Question: at which share of Y replaced by Sc does the maximum zone-centre vibration frequency of YPtBi (half-Heusler) reach 225.43 cm⁻¹, within 2.00 cm⁻¹? Calculations with PBEsol in the unnamed plane-wave code answer it. Runs are available only at 0, 25, 50, 75 and 100 %.

The search starts at 25 %. The result is 204.08 cm⁻¹. That is too low. One run does not show which way to go. A second run is made at 75 %. It gives 218.52 cm⁻¹. A linear estimate from the last two runs puts the target at about 99 %. The next run is at 100 %, the nearest setting. Result: 226.13 cm⁻¹. This meets the target of 225.43 cm⁻¹. No further runs.